Setting the mean nearest-neighbour distance of Sc2AlN3 (C2/m) by adjusting the strain along [100] under uniaxial stress

This section determines the strain along [100] under uniaxial stress for which Sc2AlN3 (C2/m) attains a mean nearest-neighbour distance of 2.095 Å, to within 0.002 Å, using PET-MAD-S 1.6+D3(BJ) calculations in UPET. Runs can be carried out only at -4.5, -3, -1.5 and 0 %, so the answer has to be found among these settings.

The first calculation, at 0 %, gives 2.114 Å.

Stretching a crystal usually moves its atoms apart, as is known from physics. With the current value too high, this fixes the side on which the next setting lies, and −3 % was therefore run. Its result was 2.100 Å.

Drawing a straight line through the last two runs places the target near −4.1 %. The closest setting that can be used is −4.5 %, and there the result is 2.092 Å.

The target of 2.095 Å lies between the results for −4.5 % and −3 %, which are neighbouring settings, yet neither result falls within the tolerance. The closest is −4.5 %, with 2.092 Å. A straight line between the two results reaches the target at about −3.9 %.